# Selecting from crystals that contain yttrium by band gap

The search covers 10 crystals that contain yttrium and looks for a band gap of 5.515 eV, allowing 0.200 eV. Candidates are calculated singly with PBE, using the unnamed code. As a starting point, the workflow draws on earlier calculations of the volume per atom, listed here for every candidate.

```
candidate,volume per atom (Å³)
YZr2V (P3m1),23.121
YRh3C (Pm-3m),14.526
YScInN3 (P3m1),13.068
YAlO3 (Pnma),10.444
Y3GaN4 (R-3m),13.486
YTaO4 (C2/c),12.542
YCdPt2P (P4/nmm),19.783
La2YAl3O9 (P-3m1),10.808
YAl2InN4 (Cmmm),11.586
YVO3 (Pnma),11.332
```

In earlier results for crystals that contain yttrium, crystals whose volume per atom is larger mostly have a band gap that is smaller, which serves as a guide for the selection.

The first calculation, for YAl2InN4, yields 0.768 eV. With the last result too low, La2YAl3O9 is chosen next for its smaller volume per atom of 10.808 Å³. Its calculation gives 3.237 eV. The result falls short of the target, so the search moves to YAlO3, whose volume per atom of 10.444 Å³ is smaller. It gives 5.653 eV. This crystal satisfies the target within the tolerance, which ends the search after three runs.